At which biaxial strain in the (0001) plane does the strain normal to the plane of Y2AlInN4 (P3m1) reach -0.635 %, within 0.100 %? Calculations with PBEsol in VASP answer this. The choice is limited to -1, -0.5, +0.5 and +1 %, since runs are possible only there.

The first run, at +1 %, gives -1.398 %. The value so far is too low. Since a crystal that is stretched in a plane usually gets thinner across it, the next setting is -0.5 %, which gives 0.668 %. Through the last two results, a straight line meets the target at about +0.45 %, so the next run is at +0.5 %. It gives -0.685 %. The search therefore ends, since the result is within the tolerance.